Goal: among 14 films with (11-20) faces, find one whose ionisation energy is 5.9 eV within 0.1 eV. Method: PBEsol calculations in GPAW 26.7.0, one candidate after another. The following table gives the band gap of the candidates, taken from earlier calculations.

\begin{tabular}{lrrr}
\hline
candidate & crystal structure & film & band gap (eV) \\
\hline
ZnCd2Te2S(11-20) & P3m1 & 8.6 Å & 1.472 \\
SiGe2Pb(11-20) & P3m1 & 8.3 Å & 0.230 \\
InCuSeS(11-20) & P3m1 & 8.0 Å & 0.558 \\
Al2InAsP2(11-20) & P3m1 & 10.0 Å & 0.922 \\
K3Ag2Bi5S10(11-20) & – & 10 Å, Ag at the surface & 0.720 \\
ScInPN(11-20) & R3m & 7.5 Å & 1.276 \\
SrZn2Sb2(11-20) & P-3m1 & 6.7 Å & 0.447 \\
BeGeAs2(11-20) & P3m1 & 3.8 Å & 1.401 \\
GaInBiAs(11-20) & R3m & 8.8 Å & 0.580 \\
Ga2Te3(11-20) & R-3m & 4.1 Å & 1.059 \\
ZnHgSe2(11-20) & P3m1 & 4.1 Å & 2.009 \\
SiGe4Sn(11-20) & P3m1 & 6.1 Å, H-capped & 1.190 \\
Hg2Pb3Te5(11-20) & – & 11 Å, Hg at the surface & 0.218 \\
NaBiTe2(11-20) & R3m & 10.5 Å & 0.968 \\
\hline
\end{tabular}

Among films with (11-20) faces, a larger band gap mostly goes with a higher ionisation energy, as earlier results show. We use this to choose among the candidates.

1. The first calculation is for K3Ag2Bi5S10(11-20) and gives 5.3 eV.
2. The value is short of the target, so a crystal with a larger band gap comes next. For ScInPN(11-20), with 1.276 eV, the result is 5.0 eV.
3. ScInPN(11-20) gives a result further from the target, although the rule of thumb suggested otherwise. Other factors besides the band gap play a role. The search continues. To raise the result, we choose a larger band gap. The candidate ZnHgSe2(11-20) (2.009 eV) gives 5.8 eV.

No further crystals need to be checked, because this result is within the tolerance. This crystal is the one that was looked for.